We have 12 crystals that contain fluorine. We want one with a Grüneisen parameter of 1.902, give or take 0.050. Each candidate is calculated separately with PBEsol in VASP 6.6.1. Earlier calculations already give the bulk modulus for each candidate. The table shows them.

| candidate | bulk modulus (GPa) |
|---|---|
| CaF2 (Pnma) | 79.83 |
| CaZnSbF (P4/nmm) | 55.24 |
| BaSiF6 (R-3m) | 61.10 |
| CsCdF3 (cubic perovskite) | 63.34 |
| Ba3SrF8 (Pm-3m) | 64.95 |
| AlGaF6 (R-3) | 39.35 |
| InF3 (R-3c) | 18.58 |
| K2HF (P4/mmm) | 23.04 |
| AlInF6 (R-3) | 27.01 |
| KHF2 (I4/mcm) | 29.21 |
| CaCdF4 (P4/mmm) | 97.78 |
| PbBrF (P4/nmm) | 48.02 |

Here is a rule of thumb for crystals that contain fluorine. When the bulk modulus is higher, the Grüneisen parameter is mostly larger, too. Earlier results support this, and we use it to choose.

1. The search begins with CsCdF3. Its Grüneisen parameter is 1.200.
2. That is too low. So we want a crystal whose bulk modulus is higher. We take CaCdF4, with a bulk modulus of 97.78 GPa. It gives 1.897.

This is close enough to 1.902. So this crystal is the one we wanted.